The aim is to find the thickness of a film with (010) faces at which BaSr (Cmmm) has a work function of 2.62 eV, to within 0.01 eV. Calculations use PBEsol in Quantum ESPRESSO. We can run the calculation at 6.7, 10.1, 13.4 and 16.8 Å, but not at any other setting.

At 6.7 Å, the first result is 2.51 eV.

Run one was made at the edge of the available settings. Its value was too low, which leaves settings on one side only. Setting 10.1 Å comes next and gives 2.58 eV.

The value moved toward the target without reaching it. At 13.4 Å, further on, the result is 2.60 eV.

Since the last step fell short, we go on to 16.8 Å, which returns 2.62 eV.

The result is close enough to 2.62 eV, and no further runs are needed.